We search 14 films that contain tungsten for a density of states near the Fermi level of 0.86 states/eV per atom, allowing a tolerance of 0.03 states/eV per atom. Each candidate is treated individually with CP2K 2026.2 at the PBE level. The mean nearest-neighbour distance of each candidate, known from earlier calculations, is listed below.

```
candidate	crystal structure	film	mean nearest-neighbour distance (Å)
TaWN2(010)	Pmc2_1	11.7 Å	2.158
K2WCl6(111)	Fm-3m	11.5 Å	2.609
NiW2(101)	I4/mmm	8.9 Å	2.547
W2Si2GeC(110)	–	9 Å, C at the surface	2.200
WSi2(100)	I4/mmm	8.1 Å	2.563
W5Si5Ge3C2(110)	–	12 Å, C at the surface	2.293
TiRu2W(110)	P4/mmm	12.5 Å	2.616
WN(10-10)	NiAs type	7.3 Å	2.135
Ta2W4Mo3(001)	–	14 Å, Ta at the surface	2.723
Nb3W3Se2O10(010)	–	11 Å, Se at the surface	2.051
Nb3W3S2O10(010)	–	11 Å, S at the surface	2.022
NbW2(001)	I4/mmm	19.4 Å	2.730
WP(100)	–	9 Å, P at the surface	2.448
TaW(010)	Cmmm	4.6 Å	2.673
```

For films that contain tungsten, prior data suggest that the mean nearest-neighbour distance and the density of states near the Fermi level rise together: a larger mean nearest-neighbour distance mostly coincides with a higher density of states near the Fermi level. This relation is used to guide the search.

1. Calculation of the density of states near the Fermi level of WN(10-10), the first candidate, gives 0.44 states/eV per atom.
2. The value lies below the target. The next candidate, WP(100), has a larger mean nearest-neighbour distance of 2.448 Å and gives 0.56 states/eV per atom.
3. The result being too low, the search proceeds to Ta2W4Mo3(001), whose mean nearest-neighbour distance of 2.723 Å is larger. It returns 0.91 states/eV per atom.
4. A straight line through the last two results places the target at a mean nearest-neighbour distance of about 2.684 Å. Among the remaining candidates, TaW(010) (2.673 Å) comes closest and gives 1.27 states/eV per atom.
5. For TaW(010), the value departed from the target against expectation, so the mean nearest-neighbour distance alone does not determine the outcome. The search proceeds nonetheless. With the result too high, NiW2(101) is selected for its smaller mean nearest-neighbour distance (2.547 Å). Its calculated value is 0.84 states/eV per atom.

This crystal is therefore the one sought, and the search ends after five runs.